**Searching crystals that contain indium for a target band gap**

Which of 12 crystals that contain indium has a band gap of 0.837 eV, within 0.040 eV? You calculate the band gap for one candidate at a time with r2SCAN+D4 in VASP. A separate r2SCAN+D3(BJ) relaxation fixed the crystal structures before this step.

For each candidate you already know the mean atomic mass, as listed here.

```
candidate     structure  mean atomic mass (u)
In8Se7S              Pm                 93.96
Ga5In3Se6S2        P3m1                 76.94
InSe              P-6m2                 96.90
Ga3InTe2SeS          Cm                 86.28
Ga2In2Te2SeS         Cm                 91.91
In4Se3S            P3m1                 91.03
AlInSe2              Cm                 74.94
In4Te2SeS            Cm                103.19
GaInSeS              Cm                 73.89
MgIn2S4          P6_3mc                 54.60
AlIn7S8              Cm                 67.95
In2S3              R-3m                 65.16
```

The choice follows a trend from earlier results for crystals that contain indium. Where the mean atomic mass is higher, the band gap is mostly smaller. You start with MgIn2S4, which gives 0.970 eV. That is too high, so the next candidate has a higher mean atomic mass: In2S3, with 65.16 u. It gives 0.985 eV. In2S3 goes against the rule of thumb and takes the value further from the target. Clearly the mean atomic mass alone does not decide, and you carry on. Since the value exceeds the target, GaInSeS comes next, with a higher mean atomic mass of 73.89 u. It gives 1.551 eV. Contrary to the rule, GaInSeS moves away from the target. So the mean atomic mass is only part of the picture, and the search goes on. To bring the value down, you take In4Te2SeS, with a higher mean atomic mass (103.19 u), and obtain 0.568 eV. A linear estimate from the last two results points to a mean atomic mass near 95.17 u. The closest remaining candidate is In8Se7S (93.96 u), which yields 0.876 eV. The value is close enough to 0.837 eV, so this crystal is the answer.